Among 10 films that contain aluminium, we look for one with a surface energy of 1.332 J/m² within 0.070 J/m². The surface energy is calculated for one candidate at a time with PET-OMAD-S+D3(BJ) in UPET 0.3.1.

We list the mean nearest-neighbour distance of the candidates in the table below. The values are taken from earlier calculations.

<table>
<tr><th>candidate</th><th>crystal structure</th><th>film</th><th>mean nearest-neighbour distance (Å)</th></tr>
<tr><td>Al3Ga2As3P2(11-20)</td><td>R3m</td><td>5.9 Å</td><td>2.38</td></tr>
<tr><td>Al3SbAsP(010)</td><td>Cm</td><td>6.1 Å</td><td>2.41</td></tr>
<tr><td>Al5InP6(010)</td><td>Cm</td><td>5.9 Å</td><td>2.35</td></tr>
<tr><td>Al2AsP(11-20)</td><td>R3m</td><td>6.0 Å</td><td>2.36</td></tr>
<tr><td>Al4GaP5(100)</td><td>Imm2</td><td>5.8 Å</td><td>2.32</td></tr>
<tr><td>Al3Sb2P(100)</td><td>Imm2</td><td>10.5 Å</td><td>2.44</td></tr>
<tr><td>AlGa5N6(10-10)</td><td>P31m</td><td>4.8 Å</td><td>1.86</td></tr>
<tr><td>Al2GaAs3(11-20)</td><td>P3m1</td><td>4.0 Å</td><td>2.40</td></tr>
<tr><td>YScAlN3(11-20)</td><td>P3m1</td><td>9.5 Å</td><td>2.05</td></tr>
<tr><td>AlBN2(010)</td><td>Pmc2_1</td><td>10.0 Å</td><td>1.65</td></tr>
</table>

Among films that contain aluminium, a larger mean nearest-neighbour distance mostly goes with a lower surface energy. This is known from earlier results. We use it to choose the next candidate.

The search starts with AlBN2(010), which gives 3.248 J/m². This result is too high, so the next candidate should have a larger mean nearest-neighbour distance. It is Al4GaP5(100), with a mean nearest-neighbour distance of 2.32 Å, and gives 1.317 J/m². The crystal therefore meets the target. No further candidates were examined.